## Picking from crystals of space group I-4 that contain arsenic a crystal with the right minimum optical phonon frequency

Among 8 crystals of space group I-4 that contain arsenic, the aim was to find one whose minimum optical phonon frequency is 53.7 cm⁻¹, give or take 2.0 cm⁻¹. Each candidate was calculated in turn with r2SCAN, using VASP. Here are the candidates with their mean atomic mass, which we already know:

```
candidate   mean atomic mass (u)
AlGa4As5                      68
Ga4Sb2AsP                     79
AlAsS4                        38
In4Sb2AsP                    101
MgBeSi2As4                    49
MgBeGe2As4                    60
GaAsS4                        45
InAsS4                        53
```

Among crystals of space group I-4 that contain arsenic, a higher mean atomic mass usually goes with a lower minimum optical phonon frequency, at least in earlier results. That steered which candidates I picked.

First up was AlGa4As5, at 95.7 cm⁻¹. With the result too high, I turned to In4Sb2AsP, which has a higher mean atomic mass (101 u), and obtained 48.5 cm⁻¹. With the result too low, I turned to Ga4Sb2AsP, which has a lower mean atomic mass (79 u), and obtained 70.3 cm⁻¹. I've come to the end of the search without finding a match. Going by the results so far and the rule we've been searching by, the crystal we want should have a mean atomic mass between 79 u and 101 u, but none of the candidates I haven't yet tried falls in that range. Over three runs in all, the nearest I got was In4Sb2AsP, at 48.5 cm⁻¹.